This search goes through 12 crystals that contain ruthenium to find a density of 10.9 g/cm³ within 0.3 g/cm³. The calculations use LDA in Quantum ESPRESSO, one candidate at a time. The mean atomic mass of each candidate is already known and is listed below.

| candidate | mean atomic mass (u) |
|---|---|
| GaRu (CsCl type) | 85 |
| LaYRu4Si4 (Cmmm) | 74 |
| AgIrRuMo (P3m1) | 124 |
| RuSe2 (P6_3/mmc) | 86 |
| Hf2Ru2AsP (P-6) | 111 |
| La2AlRuO6 (P4/mmm) | 50 |
| PtRu3 (P-6m2) | 125 |
| LiAl2Ru (Heusler) | 40 |
| TiAlIrRu (P4mm) | 92 |
| La2AlRuO6 (Fm-3m) | 50 |
| Sc2CuRu (P4/mmm) | 64 |
| NiRu (R-3m) | 80 |

For crystals that contain ruthenium, earlier results link the mean atomic mass to the density. Those with a higher mean atomic mass mostly have a higher density. The search makes use of this trend. Starting with LaYRu4Si4, the result is 7.5 g/cm³. This result is too low, so the next candidate should have a higher mean atomic mass. It is Hf2Ru2AsP, with a mean atomic mass of 111 u, and gives 12.3 g/cm³. From a straight line through the last two results, the target lies at a mean atomic mass of about 100 u. The next candidate is TiAlIrRu, with 92 u. Its result is 11.3 g/cm³. A linear estimate gives a mean atomic mass of about 84 u. Among the remaining candidates, GaRu comes closest at 85 u. It gives 10.9 g/cm³. The crystal therefore meets the target. No further candidates were examined.